Our task is to find, among 15 crystals with the rock-salt structure, a crystal whose density is 6.7 g/cm³, within 0.2 g/cm³. We use PBE+D3(BJ) in VASP and calculate one candidate after another. Before we start, the table shows the known mean atomic mass of every candidate.

| candidate | mean atomic mass (u) |
|---|---|
| CsCl | 84 |
| PbTe | 167 |
| MnO | 35 |
| LiF | 13 |
| KF | 29 |
| TiC | 30 |
| PbSe | 143 |
| AlN | 20 |
| BiTe | 168 |
| TiSn | 83 |
| CdSe | 96 |
| SnAs | 97 |
| NaF | 21 |
| PN | 22 |
| YAs | 82 |

We can use a trend seen in earlier results for crystals with the rock-salt structure. Those with a higher mean atomic mass mostly have a higher density, which tells us where to look.

1. We start with PbSe. Its density comes out as 8.2 g/cm³.
2. That is too high, so next we try a crystal with a lower mean atomic mass: SnAs, whose mean atomic mass is 97 u. It gives 6.8 g/cm³.

With 6.8 g/cm³ for SnAs, we have reached the target of 6.7 g/cm³, after two runs.